## Searching crystals that contain selenium for a chosen band gap

Which of 11 crystals that contain selenium gives a band gap of 2.167 eV? We accept results within 0.070 eV. Calculations use PBEsol+D3(BJ) in SIESTA 5.4.2, one candidate at a time.

For each candidate, the formation energy is known from earlier calculations. The table lists these values.

```
candidate           formation energy (eV/atom)
Mg4CdSe3S2 (I-4m2)                       −1.17
MgZnSe2 (P6_3mc)                         −0.84
Zn2Cu4GeSnSe8 (C2)                       −0.19
Ga2SeS (P-6m2)                           −0.65
ZnAlAsSe (R3m)                           −0.45
Cu2HgSnSe4 (I-4)                         −0.14
Cd4SeS3 (Cm)                             −0.62
AlCdAsSe (R3m)                           −0.43
Cd4HgSe5 (I-4m2)                         −0.42
Zn4Te2SeS (P-42m)                        −0.35
In2SeS (Cm)                              −0.54
```

In earlier results for crystals that contain selenium, candidates whose formation energy is higher mostly have a band gap that is smaller. We rely on this when choosing.

First up is Cu2HgSnSe4, with a band gap of 0.000 eV. Since the value is too low, we look for a lower formation energy. Mg4CdSe3S2 has −1.17 eV/atom. It gives 2.157 eV. This crystal matches the target within the tolerance. The search is done.